Here is the search for a defect formation energy of 8.39 eV, within 0.20 eV, among 15 point defects in crystals that contain tantalum. Each candidate was calculated in turn with PET-MAD-S 1.6 in UPET. For each candidate, the maximum shift of a host atom is known from previous calculations:

```
candidate   crystal structure                                                                  defect  max. shift of a host atom (Å)
TaWMoSi6                   Cm        W-on-Si antisite (next to 2 Mo, 5 Si and 3 Ta), cell of 27 atoms                            0.1
TaNbVC3                  P3m1                                      V-on-Nb antisite, cell of 24 atoms                            0.1
ScTaInC                P6_3mc  Sc vacancy, +0.8% biaxial strain in the (0001) plane, cell of 31 atoms                            0.1
Ta3CN2                  P-6m2                                             C vacancy, cell of 23 atoms                            0.0
Ta2Mo2CN3                P3m1                               N vacancy (site 1 of 3), cell of 31 atoms                            0.1
TiTaAl4                  Amm2                                            Ti vacancy, cell of 35 atoms                            0.1
Ta2NbN3                Pmc2_1                                            Nb vacancy, cell of 23 atoms                            0.2
Ta2NbC3                 P-3m1                              C vacancy (next to 6 Ta), cell of 23 atoms                            0.0
ZrTaC2                 P4/mmm                                            Ta vacancy, cell of 31 atoms                            0.2
TaWC2                   P-6m2                                             W vacancy, cell of 31 atoms                            0.1
TaNbN                      Cm                                       Ta interstitial, cell of 28 atoms                            0.6
ZrTa4C5                  R-3m                               C vacancy (site 2 of 3), cell of 39 atoms                            0.1
Ta2Si                  I4/mcm                                        H interstitial, cell of 25 atoms                            0.1
ZrTaAlC                 P-3m1                                            Zr vacancy, cell of 31 atoms                            0.1
TiTa3Nb2C3                 Cm                     C vacancy (next to 1 Nb and 5 Ta), cell of 26 atoms                            0.1
```

Earlier results for point defects in crystals that contain tantalum show that those with a larger maximum shift of a host atom mostly have a higher defect formation energy as well, so I used that to guide the choice.

The C vacancy in Ta2NbC3 came first and gave 0.69 eV.

Since the result was too low, I moved to a crystal with a larger maximum shift of a host atom, the Ta interstitial in TaNbN (0.6 Å), and got 8.48 eV.

This one fits, and the search ended after two runs.